Which of these 9 crystals that contain phosphorus reaches a maximum zone-centre phonon frequency without LO shift of 505 cm⁻¹, within 20 cm⁻¹? Candidates are calculated singly with r2SCAN in the unnamed code. From earlier calculations, the candidates have the following values of volume per atom.

```
candidate	volume per atom (Å³)
In4AsP3 (R3m)	26.4
CuP2 (P2_1/c)	16.0
Al4AsP3 (R3m)	21.1
B4AsP3 (R3m)	12.2
GaP (wurtzite)	20.3
ZnSiP2 (I-42d)	18.9
Cd2SiSnP4 (I-4)	23.3
AlIn3P4 (P-43m)	24.3
ScPO4 (I4_1/amd)	10.5
```

Earlier results for crystals that contain phosphorus show volume per atom and maximum zone-centre phonon frequency without LO shift mostly moving in opposite directions: a larger volume per atom, a lower maximum zone-centre phonon frequency without LO shift. The next candidate is chosen accordingly. We start with GaP: 375 cm⁻¹. To bring the value up, we choose a smaller volume per atom. CuP2 has 16.0 Å³ and gives 491 cm⁻¹. This crystal meets the tolerance and ends the search.